Screening films with (11-20) faces by surface energy

The aim is a crystal with a surface energy of 1.890 J/m², within 0.070 J/m², chosen from 12 films with (11-20) faces. Candidates are calculated one by one with r2SCAN in the unnamed code. For each candidate the mean nearest-neighbour distance is already available from earlier calculations. I list them here.

| candidate | crystal structure | film | mean nearest-neighbour distance (Å) |
|---|---|---|---|
| CsCd4P3(11-20) | R-3m | 8.7 Å | 2.6920 |
| NbWSi2C4(11-20) | P3m1 | 4.7 Å | 1.8905 |
| InP(11-20) | wurtzite | 6.3 Å | 2.5270 |
| BaSi2(11-20) | CdI2 type | 4.1 Å | 2.6786 |
| MgSiO3(11-20) | R-3 | 7.1 Å | 1.7600 |
| ThAg2(11-20) | P6/mmm | 4.8 Å | 3.0780 |
| La3ScGe3(11-20) | P-6m2 | 11.7 Å | 2.8813 |
| HfWN2(11-20) | P-6m2 | 4.4 Å | 2.0906 |
| MgO(11-20) | wurtzite | 9.9 Å | 1.9341 |
| TaSi2(11-20) | P6_222 | 6.4 Å | 2.5274 |
| BN(11-20) | wurtzite | 5.1 Å | 1.4601 |
| SnPbTeS(11-20) | R3m | 8.8 Å | 2.7417 |

Within films with (11-20) faces, earlier results point to a trend: the mean nearest-neighbour distance and the surface energy mostly move in opposite directions. I choose the next candidate with this in mind.

The first candidate is MgO(11-20). It gives 1.553 J/m². The result is too low. The next candidate should have a smaller mean nearest-neighbour distance, so I take MgSiO3(11-20), with 1.7600 Å, and obtain 1.571 J/m². Since the value lies below the target, I choose a crystal with a smaller mean nearest-neighbour distance. This is BN(11-20) (1.4601 Å), which gives 2.285 J/m². I was aiming for 1.890 J/m². By the guiding rule and what I have computed, the mean nearest-neighbour distance of the crystal I am after should lie between 1.4601 Å and 1.7600 Å. None of the remaining candidates sits in that interval, so I end the search. The closest was MgSiO3(11-20), at 1.571 J/m².